The aim was to find the biaxial strain in the (111) plane at which Fe3Ni (Cu3Au type) attained a net spin moment per atom of 1.354 μB within 0.010 μB. Calculations were performed with PBEsol in VASP. Only the settings -3.6, -2.4, -1.2 and 0 % were available for the calculations.

A first calculation was performed at 0 % and yielded 1.549 μB. An extreme setting was used first, and its result was too high. This left settings on one side only. Of these, -1.2 % was calculated next, with a result of 1.433 μB. A straight line through the last two runs reached the target at about -2.0 %. The nearest available setting, -2.4 %, gave 1.349 μB. The result was accordingly accepted as matching the target of 1.354 μB, and the search was stopped.

For reference, the complete set of runs is tabulated below in the order of execution.

```
strain (%)  net moment per atom (μB)
0                              1.549
-1.2                           1.433
-2.4                           1.349
```